We want the share of Cu replaced by Ag that brings the volume per atom of Cu2O (Pn-3m) to 14.7 Å³, to within 0.3 Å³. Calculations with PBE in VASP are used to find it. Only the settings 0, 25, 50, 75 and 100 % can be used for runs.

Our first setting is 0 %. The result is 13.3 Å³. With the first result too low and the first setting already at the edge of the range, there is only one direction left to search. Running 50 % next gives 15.8 Å³.

A linear estimate based on the last two runs points to about 28 %. At 25 %, the closest setting available, we obtain 14.7 Å³. That is close enough to 14.7 Å³ to fall within the tolerance, and the search stops after three runs.